At which biaxial strain in the (0001) plane does the density of Hf5Se4S6 (P3m1) reach 6.857 g/cm³, within 0.020 g/cm³? This question is answered by calculations with PBE+D3(BJ) in GPAW 26.7.0. The setup permits calculations at -2, -1, 0, +1 and +2 %, and no other values can be chosen.

The run at −2 % serves as a starting point and gives 7.087 g/cm³. The value obtained so far is too high. Since stretching a crystal usually lowers its density, the next run uses 0 %, which gives 6.861 g/cm³. This result lies within the tolerance of the target, and the search ends here.